### Finding the pressure that gives RbGeIBr2 (P4/mmm) the wanted density

I am searching for the pressure that brings the density of RbGeIBr2 (P4/mmm) to 4.48 g/cm³, within 0.05 g/cm³. Each run is an r2SCAN calculation in GPAW. I can only run the calculations at 0, 2, 4 and 8 GPa.

At 0 GPa the result is 4.15 g/cm³. Result is too low. From physics, pressure raises the density. Next I ran 4 GPa, and it gave 4.71 g/cm³.

The linear estimate from the last two runs is about 2.4 GPa. I used 2 GPa, the closest setting, and got 4.46 g/cm³. Good enough: the result is within tolerance, and I made three runs in total.